Biaxial strain in the (001) plane required for a target strain normal to the plane of NbVO4 (Pc)

Target: a strain normal to the plane of 0.73 % for NbVO4 (Pc), within 0.10 %, set by biaxial strain in the (001) plane. Runs use PBEsol in VASP 6.6.1. Calculations are available only at -1.6, -0.8, +0.8 and +1.6 %.

The first run, at +1.6 %, gives −1.34 %. The current value is too low. It is known that a crystal that is stretched in a plane usually gets thinner across it, so the search moves to +0.8 % and obtains −0.69 %.

A straight line through the last two runs reaches the target at about −0.95 %. The nearest available setting, −0.8 %, gives 0.75 %. This meets the target within the tolerance, and no further runs are needed.